The task is to bring the maximum zone-centre phonon frequency without LO shift of Pt2Si3 (P6_3/mmc) to 348.42 cm⁻¹, within 1.00 cm⁻¹, by changing the biaxial strain in the (0001) plane. Each run is a PBE calculation in the unnamed plane-wave code. The available settings are -2.25, -1.5, -0.75 and 0 %. Runs at any other setting are not possible.

At 0 %, the first run gives 331.39 cm⁻¹. The first run already sat at an end of the range and came out too low. So the search can only move in one direction. We try −0.75 % next. It gives 339.89 cm⁻¹.

The linear estimate from the last two runs is about −1.50 %. The closest setting we can use is −1.5 %. There the result is 348.37 cm⁻¹. The result lies within the tolerance of the target value. We stop.